# Crystals that contain aluminium: identification of a crystal with a specified formation energy

Which of 13 crystals that contain aluminium has a formation energy of -0.34 eV/atom within 0.04 eV/atom? To answer this, the formation energy was calculated candidate by candidate using vdW-DF3-opt2 in Quantum ESPRESSO. The table below lists the mean nearest-neighbour distance of each candidate as known from earlier calculations.

```
candidate    structure  mean nearest-neighbour distance (Å)
Al3Ga2InAs6       P3m1                                2.488
AlCu5Hg2        I4/mmm                                2.573
Al3Ga2InP6        P3m1                                2.389
AlGaPN            P3m1                                2.044
Al4PN3           Pm-3m                                2.193
Sc2AlB3N6         P31m                                1.676
AlB2            P6/mmm                                1.953
AlGaSbP           P3m1                                2.453
Al3Ga2InSb6       P3m1                                2.690
AlCd2Cu5        I4/mmm                                2.562
Al3Ga2InN6        P3m1                                1.931
Al4P3N           Pm-3m                                2.438
AlN           P4_2/mnm                                1.874
```

The choice of candidates relied on earlier results for crystals that contain aluminium, in which the formation energy is mostly higher where the mean nearest-neighbour distance is larger. For Sc2AlB3N6, the first candidate, the calculated formation energy is -0.95 eV/atom. This is below the target, so a crystal with a larger mean nearest-neighbour distance was chosen next: Al4PN3, whose mean nearest-neighbour distance is 2.193 Å. It gives -0.63 eV/atom. Linear estimate: a mean nearest-neighbour distance of about 2.662 Å. Nearest remaining candidate: Al3Ga2InSb6, with 2.690 Å. Result: -0.12 eV/atom. From a straight line through the previous two results, the target corresponds to a mean nearest-neighbour distance of about 2.476 Å. Al3Ga2InAs6, at 2.488 Å, is nearest among those left. Its result is -0.36 eV/atom. This crystal meets the criterion, and the search stops here.